Search over biaxial strain in the (001) plane for a chosen band gap of YScAl4N6 (Cm)

Runs with PBE in CP2K are used to find the biaxial strain in the (001) plane at which YScAl4N6 (Cm) reaches a band gap of 1.316 eV. A deviation of up to 0.003 eV is accepted. Before these calculations, all structures were relaxed with r2SCAN. Calculations are available only at -1.5, -0.75, 0, +0.75 and +1.5 %.

Run 1 is at +1.5 % and gives 1.311 eV.

The first run used an extreme setting. Its value was too low. Only settings on one side remain. The next run uses 0 %. It gives 1.337 eV.

The runs at 0 % and +1.5 % lie on either side of the target. A run at +0.75 % follows. Its result is 1.318 eV.

The tolerance is met. The search took three runs in total.